Calculations with optB88-vdW in Quantum ESPRESSO are used to find which of 8 single layers reaches an ionisation energy of 5.179 eV, within 0.100 eV. We go through the candidates one by one. A different method, PBEsol, was used to relax the structures first.

Earlier calculations provide a useful starting point. The table lists the band gap of every candidate.

| candidate | band gap (eV) |
|---|---|
| Bi2Te3 | 1.043 |
| Bi2S3 | 1.139 |
| PtSe2 | 1.385 |
| SnSO4 | 4.431 |
| Bi2Se3 | 0.934 |
| PtS2 | 1.806 |
| SnSeO4 | 3.432 |
| Sb2Te3 | 0.771 |

We can make use of earlier results for single layers. In those, the band gap and the ionisation energy mostly rise together, so a larger band gap points to a higher ionisation energy.

Our first calculation is for Bi2Te3. The ionisation energy is 5.602 eV. The value is above the target. We therefore choose Sb2Te3, which has a smaller band gap of 0.771 eV, and obtain 5.226 eV. That is close enough to 5.179 eV, and the search ends with this crystal.